Using GPAW with PBEsol, we looked for the pressure at which TiAl (P4/mmm) attains a Fermi velocity of 3.737 ×10⁵ m/s, accepting results within 0.006 ×10⁵ m/s. Runs are available at 0, 2, 4, 6 and 8 GPa and at no other settings.

At 0 GPa, the starting point, the result is 3.676 ×10⁵ m/s.

Because the first run was already at a limit of the range and came out too low, the remaining choices all fall on one side. 2 GPa was next in line and produced 3.708 ×10⁵ m/s.

Following a straight line through the two most recent runs, we expect the target around 3.8 GPa. At 4 GPa, the nearest available setting, we obtain 3.739 ×10⁵ m/s.

This is within the tolerance of the target value, so the search ends here after three runs.